**Search over pressure for a chosen minimum direct gap of NaLiBrCl (R3m)**

This search looks for the pressure at which the minimum direct gap of NaLiBrCl (R3m) hits 4.60 eV to within 0.01 eV, using PBE as implemented in VASP 6.6.1. The setup allows runs at 0, 0.5, 1 and 1.5 GPa and at nothing in between.

At 0 GPa the result is 4.49 eV. With the first run at an end of the range and its value too low, there is just one side left to search. Next in line is 1 GPa, giving 4.60 eV. This is close enough to the target of 4.60 eV, and the search stops after two runs.